The biaxial strain in the (001) plane that brings BiBrO (P4/nmm) to a chosen band gap

Which biaxial strain in the (001) plane puts the band gap of BiBrO (P4/nmm) at 1.857 eV, allowing 0.020 eV either way? Runs with LDA in GPAW provide the answer. These calculations start from structures relaxed with PBE+D3(BJ). The calculations could be run only at 0, +0.8, +1.6 and +2.4 %.

We start at 0 %. The result is 1.967 eV. The first run sat at one end of the range of settings, and its result came out too high. That leaves settings on one side only. The next run, at +0.8 %, gives 1.889 eV. The value moved toward the target but did not reach it. The next run, at +1.6 %, goes further. It gives 1.813 eV. The search stops here with no setting that fits. Neighbouring settings +0.8 % and +1.6 % give results on either side of 1.857 eV. Neither is within the tolerance. Setting +0.8 % comes closest, with 1.889 eV. Linear interpolation puts the target at around +1.14 %.

The runs are gathered in the table that follows. Their order matches the order in which they were made.

| strain (%) | band gap (eV) |
|---|---|
| 0 | 1.967 |
| 0.8 | 1.889 |
| 1.6 | 1.813 |